# Picking one of the crystals that contain phosphorus by its longitudinal speed of sound

Which of 10 crystals that contain phosphorus has a longitudinal speed of sound of 6.224 km/s, within 0.100 km/s? We calculate the longitudinal speed of sound with PBE in VASP 6.6.1, one candidate at a time. Here are the values of mean nearest-neighbour distance for the candidates, known from earlier calculations.

<table>
<tr><th>candidate</th><th>mean nearest-neighbour distance (Å)</th></tr>
<tr><td>YPbPO (P4/mmm)</td><td>2.752</td></tr>
<tr><td>Sc2PI3 (P4/mmm)</td><td>2.834</td></tr>
<tr><td>GaBSbP (R3m)</td><td>2.155</td></tr>
<tr><td>Ga2TlP3 (I-4m2)</td><td>2.436</td></tr>
<tr><td>Al3P2N (P3m1)</td><td>2.144</td></tr>
<tr><td>Al4AsP3 (Amm2)</td><td>2.395</td></tr>
<tr><td>Ga2In2AsP3 (Cmm2)</td><td>2.466</td></tr>
<tr><td>Al3P2N (I-4m2)</td><td>2.178</td></tr>
<tr><td>AlGa4P5 (Imm2)</td><td>2.382</td></tr>
<tr><td>AlGa4P5 (I-4m2)</td><td>2.383</td></tr>
</table>

Earlier results for crystals that contain phosphorus show that those with a larger mean nearest-neighbour distance mostly have a lower longitudinal speed of sound. We use this to guide the choice among the candidates. The search opens with Sc2PI3, whose calculated longitudinal speed of sound is 4.211 km/s. Too low. The next candidate should have a smaller mean nearest-neighbour distance, so we pick Ga2In2AsP3, with 2.466 Å, and get 4.957 km/s. The result is below the target. We therefore move to a smaller mean nearest-neighbour distance and try Al3P2N (I-4m2) (2.178 Å), which gives 8.315 km/s. A straight line through the last two results puts the target at a mean nearest-neighbour distance of about 2.357 Å. Of the candidates left, AlGa4P5 (Imm2) comes nearest (2.382 Å), and it gives 6.285 km/s. With that, this crystal meets the target of 6.224 km/s, and no further candidates need checking.